At which share of Zn replaced by Cd does the lattice parameter a of ZnTe (zinc blende) come to 6.4184 Å, within 0.0200 Å? This was determined from PBEsol+D3(BJ) calculations in SIESTA. Only a fixed set of settings can be used for the runs, namely 0, 25, 50, 75 and 100 %.

A first calculation was made at 25 %, giving 6.1510 Å. This is too low, and from one run the direction to go is not known, so a second run is made at 50 %. It gives 6.2441 Å. The linear estimate based on the last two points is about 97 %. Since 100 % is the nearest setting that can be used, it was run next and yields 6.4279 Å. With this, the tolerance is satisfied and the search was stopped.